**Screening crystals that contain niobium for a wanted density of states near the Fermi level**

This search goes through 14 crystals that contain niobium to find one with a density of states near the Fermi level of 0.84 states/eV per atom, within 0.03 states/eV per atom. The density of states near the Fermi level is calculated for one candidate at a time, using PBE in GPAW 26.7.0. From previous calculations, we already know the mean nearest-neighbour distance of every candidate. They are listed below.

```
candidate,structure,mean nearest-neighbour distance (Å)
NbCr2Si6,C222,2.484
NbN,WC type,2.231
NbIr,P4/mmm,2.809
Nb3Rh,Pm-3n,2.656
NbAl4Mo,F222,2.697
Sr2TiNbO6,P4/mmm,2.149
Hf2NbMoC4,Cmm2,2.236
NbRu3,Cu3Au type,2.751
NbWSiC,P4/mmm,2.388
HfNbCl6,Fm-3m,2.461
Ba2TiNbO6,P4/mmm,2.194
ZrTiNb2Si4,Pmm2,2.635
TiNbSi4,Amm2,2.521
NbVPC,R3m,2.222
```

To choose among the candidates, we lean on earlier results for crystals that contain niobium. In those, a larger mean nearest-neighbour distance mostly came with a higher density of states near the Fermi level. We start with NbVPC, which gives 0.60 states/eV per atom. That is too low, so we pick a crystal with a larger mean nearest-neighbour distance next: NbWSiC, whose mean nearest-neighbour distance is 2.388 Å. It gives 0.60 states/eV per atom. The result is below the target, so we move to a larger mean nearest-neighbour distance and try TiNbSi4, at 2.521 Å. It gives 0.44 states/eV per atom. The result for TiNbSi4 went the wrong way, so the mean nearest-neighbour distance alone does not decide it. We continue with the search. To bring the value up, we choose a crystal with a larger mean nearest-neighbour distance, namely NbIr (2.809 Å). The result is 0.83 states/eV per atom. So this crystal matches within the tolerance, and the search stops here.